# Finding the biaxial strain in the (001) plane that gives PbTiO3 (P4mm) a chosen birefringence

At what biaxial strain in the (001) plane does the birefringence of PbTiO3 (P4mm) come to -0.0565, give or take 0.0010? This search answers the question with PBEsol calculations run in Quantum ESPRESSO 7.5. Before these calculations, all structures were relaxed with a different method, PBE. Runs are available at -1, -0.5, 0, +0.5 and +1 % and at no other settings.

The first run, at 0 %, gives -0.0623. The result is too low, but a single run says nothing about which way to go. A second run at +0.5 % gives -0.0683.

Drawing a straight line through the last two points puts the target near -0.48 %. We run the closest available setting, -0.5 %, and obtain -0.0564. The result is close enough to the target of -0.0565, and no further runs are needed.